Among 10 films that contain aluminium, one with a band gap of 0.7 eV within 0.1 eV is the goal. We compute the band gap candidate by candidate with r2SCAN in the unnamed plane-wave code.

Earlier calculations supply the mean nearest-neighbour distance for all candidates, and the table below lists them.

| candidate | crystal structure | film | mean nearest-neighbour distance (Å) |
|---|---|---|---|
| AlGaO3(100) | C2/m | 11.9 Å | 1.8021 |
| AlIn2SbP2(100) | Imm2 | 10.5 Å | 2.5030 |
| AlInO3(10-10) | P6_3/mmc | 5.6 Å | 1.8883 |
| Ti3AlN4(11-20) | P3m1 | 4.8 Å | 1.8823 |
| AlGa2In3P6(100) | C2 | 18.0 Å | 2.4077 |
| Al2CoIr(110) | Heusler | 4.1 Å | 2.5041 |
| AlGaAsN(11-20) | P3m1 | 10.8 Å | 2.0090 |
| ZnAlInO4(11-20) | R3m | 6.6 Å | 1.8961 |
| TiAl4(11-20) | R-3m | 7.3 Å | 2.7318 |
| Al4GaAs5(010) | Cm | 8.0 Å | 2.4298 |

Earlier results indicate that, within films that contain aluminium, the band gap is mostly smaller where the mean nearest-neighbour distance is larger. This trend guides the selection.

A calculation for TiAl4(11-20), the first candidate, yields 0.0 eV. Too low, so we pick a crystal with a smaller mean nearest-neighbour distance. The choice is Al2CoIr(110), at 2.5041 Å, which gives 0.0 eV. The value lies below the target, and Al4GaAs5(010), with a smaller mean nearest-neighbour distance of 2.4298 Å, comes next. The calculation yields 1.5 eV. The linear estimate from the two latest results points to a mean nearest-neighbour distance near 2.4694 Å. The closest remaining candidate is AlIn2SbP2(100), at 2.5030 Å, which yields 1.0 eV. This search ends without success. Judging by the guiding rule and the results to date, the wanted crystal should show a mean nearest-neighbour distance from 2.5030 Å to 2.5041 Å. The candidates not yet tried all lie outside that interval. The closest value comes from AlIn2SbP2(100): 1.0 eV.